The task is to find the strain along [110] under uniaxial stress at which the volume per atom of AuSbS2 (P4mm) reaches 21.45 Å³, to within 0.01 Å³. Calculations with PBE+D3(BJ) in VASP 6.6.1 are used to answer it. For this study, calculations are possible at -1.2, 0, +1.2 and +2.4 % and at no other setting.

We began at 0 %, which gives 21.53 Å³. It is known that stretching a crystal usually gives it more volume. As the present value is too high, the next run uses -1.2 %, which returns 21.44 Å³. That is close enough to the target, and the search stops at this point. For exactly 21.45 Å³, interpolation between the runs gives a setting of about -1.07 %.